The question is which biaxial strain in the (001) plane brings the volume per atom of SiSn (Cm) to 29.01 Å³, within 0.03 Å³. Calculations with r2SCAN in VASP 6.6.1 answer it. The set of possible settings is limited to -1.5, -1, -0.5 and 0 %.

The first run, at -0.5 %, gives 29.20 Å³. So far the result is too high. Since stretching a crystal usually gives it more volume, the next setting is -1.5 %. It gave 28.80 Å³.

A straight line through the last two results points to roughly -0.97 %. The next run uses -1 %, the nearest setting. It yields 29.00 Å³. This is close enough to 29.01 Å³. The search is complete.